For Sb2Te2Se (single layer), we searched for the strain along a shortest lattice vector under uniaxial stress yielding a band gap of 0.794 eV within 0.004 eV, with each run calculated at the WC level in GPAW with local orbitals. All calculations were carried out on structures that had been relaxed beforehand using r2SCAN. Runs can be carried out only at -1.5, -0.75, 0, +0.75 and +1.5 %, with no intermediate settings.

The first run, at 0 %, gives 0.782 eV. With the value below the target and only one point available, we added a run at -1.5 %, which yields 0.812 eV. From a straight line through the last two points, the target should lie at roughly -0.60 %. The run at -0.75 %, the nearest setting available, yields 0.792 eV. The result lies close enough to 0.794 eV to fall within the tolerance, and no further runs are needed.